# Tuning the minimum direct gap of AlP (zinc blende) by biaxial strain in the (001) plane

The task is to find the biaxial strain in the (001) plane at which AlP (zinc blende) has a minimum direct gap of 4.089 eV, within 0.020 eV. The runs use G0W0@PBE in VASP. The atomic positions and cells were relaxed with PBE before this step. Only the following settings are available: -1.6, -0.8, 0, +0.8 and +1.6 %.

A first calculation at +0.8 % yields 3.870 eV. A second run is needed to find the direction, since the value is too low. At +1.6 % it gives 3.748 eV. The last two runs define a straight line. It hits the target near −0.64 %. The run at −0.8 %, the nearest setting, gives 4.038 eV. Right direction, too short a step. So −1.6 % is next. Result: 4.079 eV. The target was 4.089 eV. This result is within the tolerance, so the search ends.